## The minimum direct gap across crystals that contain selenium and the choice of a candidate

The task is to identify, among 12 crystals that contain selenium, a crystal whose minimum direct gap equals 3.96 eV within 0.10 eV. Calculations are performed with LAK in VASP 6.6.1 for one candidate at a time. All calculations start from crystal structures that had been relaxed beforehand with PBEsol. The table below gives the known mean atomic mass of all candidates.

```
candidate,structure,mean atomic mass (u)
Be4CdSe5,I-4m2,54.33
Mg3Cd4Te6Se,Cm,97.65
Pb5Te2Se2S,R3m,148.12
Cd4TeSe2S,P3m1,95.91
Pb3SeS2,P-3m1,127.45
Zn3Be3Se5S,P3m1,54.17
CdPbSe2,P-4m2,119.39
Zn2CdSe2S,I-4m2,72.20
MgSeO4,Cmcm,27.88
MgCd2Se3,Immm,81.01
MgZn2Se3,Imm2,65.33
Cs2Pt3Se2S2,Fmm2,119.24
```

For crystals that contain selenium, earlier results indicate that a higher mean atomic mass mostly comes with a smaller minimum direct gap, so the next candidate is picked accordingly.

As the first candidate we take Cd4TeSe2S. Its minimum direct gap comes out at 0.52 eV. The result is below the target, so we continue with MgSeO4, a candidate with a lower mean atomic mass (27.88 u), and obtain 4.00 eV. Since the value falls inside the tolerance, the search ends here with this crystal as the one sought.